The target is a mean nearest-neighbour distance of 2.091 Å for SrTiO3 (Amm2), within 0.001 Å. The setting to vary is the strain along [100] under uniaxial stress. Each run uses PET-MAD-S 1.6 in UPET 0.3.1. Runs are possible only at -0.8, 0, +0.8 and +1.6 %.

The first run is at 0 %. It gives 2.077 Å. The value so far is too low. We know that stretching a crystal usually moves its atoms apart. So the next setting is +0.8 %. It gives 2.085 Å. Draw a straight line through the last two results. It meets the target near +1.40 %. So the next run is at +1.6 %, which gives 2.091 Å. The result is close enough to 2.091 Å. The search ends after three runs.